Calculations with PBE in CP2K 2026.2 are made, candidate by candidate, to find which of 10 crystals of space group P6_3mc that contain sulfur reaches a band gap of 0.6 eV within 0.1 eV. For every candidate, the mean atomic mass is available in advance, as listed here.

```json
[
  {"candidate": "Cd2SeS", "mean atomic mass (u)": 84.0},
  {"candidate": "CdS", "mean atomic mass (u)": 72.2},
  {"candidate": "ZnS", "mean atomic mass (u)": 48.7},
  {"candidate": "Zn2CdS3", "mean atomic mass (u)": 56.6},
  {"candidate": "K6ZnS4", "mean atomic mass (u)": 38.9},
  {"candidate": "MnZn4S5", "mean atomic mass (u)": 47.7},
  {"candidate": "MgS", "mean atomic mass (u)": 28.2},
  {"candidate": "LiCSN", "mean atomic mass (u)": 16.3},
  {"candidate": "CdZnS2", "mean atomic mass (u)": 60.5},
  {"candidate": "HgS", "mean atomic mass (u)": 116.3}
]
```

Earlier results for crystals of space group P6_3mc that contain sulfur show that those with a higher mean atomic mass mostly have a smaller band gap. For crystals of space group P6_3mc that contain sulfur, this is used to guide the choice. A value of 1.1 eV is calculated for the first candidate, CdS. A higher mean atomic mass is sought because the last value is too high. The candidate Cd2SeS (84.0 u) is taken and gives 0.6 eV. This crystal is therefore the one sought, and the search ends after two runs.